## Finding a wanted ionisation energy among films that contain selenium

Find one of 10 films that contain selenium whose ionisation energy is 4.556 eV, within 0.050 eV. You compute the candidates one after another using PBEsol in Quantum ESPRESSO. Previous calculations supply the mean nearest-neighbour distance of all candidates, listed below.

\begin{tabular}{lrrr}
\hline
candidate & crystal structure & film & mean nearest-neighbour distance (Å) \\
\hline
Pb3SeS2(001) & Immm & 12.7 Å & 2.791 \\
Zn3CdHgSe5(100) & Imm2 & 6.2 Å & 2.458 \\
PtGeSe(100) & Pca2\_1 & 6.0 Å & 2.402 \\
ZnCdHgSe3(11-20) & P3m1 & 8.4 Å & 2.502 \\
LaSeF(11-20) & P6\_3/mmc & 4.2 Å & 2.523 \\
Hg5Te4Se(010) & Cm & 6.8 Å & 2.719 \\
InAgSe2(100) & P4/nmm & 7.9 Å & 2.563 \\
Cd2Hg2Te3Se(11-20) & P3m1 & 11.3 Å & 2.721 \\
Zn3Cd2SeS4(11-20) & R3m & 7.9 Å & 2.347 \\
Cd5Se2S3(11-20) & R3m & 8.4 Å & 2.500 \\
\hline
\end{tabular}

Past results for films that contain selenium guide the search. In these crystals a larger mean nearest-neighbour distance mostly means a lower ionisation energy.

The first candidate is InAgSe2(100), and its ionisation energy comes out as 4.689 eV. That is too high, so the next candidate has a larger mean nearest-neighbour distance: Hg5Te4Se(010), with 2.719 Å. It gives 4.960 eV. The result for Hg5Te4Se(010) moves away from the target, against the rule of thumb, so the mean nearest-neighbour distance is not all that counts. The search continues. Since the value exceeds the target, Pb3SeS2(001) comes next, with a larger mean nearest-neighbour distance of 2.791 Å. It gives 4.527 eV. That matches the target of 4.556 eV, and the search ends after three runs.